From a set of 15 crystals that contain nitrogen, a crystal with an elastic constant C44 of 55 GPa, allowing a deviation of 5 GPa, is to be found. Each candidate is calculated individually in VASP 6.6.1 at the PBE level. Below, each candidate is listed with its formation energy from earlier calculations.

```json
[
  {"candidate": "VN", "structure": "WC type", "formation energy (eV/atom)": -1.19},
  {"candidate": "NbCr2MoN2", "structure": "P4mm", "formation energy (eV/atom)": -0.53},
  {"candidate": "Ta2WN3", "structure": "P-62m", "formation energy (eV/atom)": -0.85},
  {"candidate": "Si3Ge3N8", "structure": "R3", "formation energy (eV/atom)": -0.47},
  {"candidate": "Mn6Ga2CN", "structure": "P4/mmm", "formation energy (eV/atom)": -0.24},
  {"candidate": "TiWN", "structure": "P31m", "formation energy (eV/atom)": -0.85},
  {"candidate": "Al3SbPN", "structure": "P3m1", "formation energy (eV/atom)": -0.27},
  {"candidate": "SrGeN2", "structure": "P4/nmm", "formation energy (eV/atom)": -0.36},
  {"candidate": "ScGaN2", "structure": "P4/mmm", "formation energy (eV/atom)": -0.87},
  {"candidate": "Sc3TiN4", "structure": "Pm-3m", "formation energy (eV/atom)": -1.86},
  {"candidate": "Sc3InN4", "structure": "R-3m", "formation energy (eV/atom)": -1.33},
  {"candidate": "ScAlInN3", "structure": "P-3m1", "formation energy (eV/atom)": -0.84},
  {"candidate": "Mg4TiN4", "structure": "P-43m", "formation energy (eV/atom)": -0.61},
  {"candidate": "TbN", "structure": "rock salt", "formation energy (eV/atom)": -1.66},
  {"candidate": "YAlN2", "structure": "P4/mmm", "formation energy (eV/atom)": -1.02}
]
```

Candidates are selected using a trend found in earlier results for crystals that contain nitrogen: those with a higher formation energy mostly have a lower elastic constant C44. As the first candidate, Al3SbPN is calculated, and its elastic constant C44 comes out as 22 GPa. The last result falls short of the target. A candidate with a lower formation energy is therefore calculated: NbCr2MoN2 (-0.53 eV/atom), which yields 105 GPa. From the last two results, a linear estimate points to a formation energy of roughly -0.37 eV/atom. Among those left, SrGeN2 is closest with -0.36 eV/atom. It returns 54 GPa. The target is thereby met within the tolerance, and this crystal is taken as the one looked for.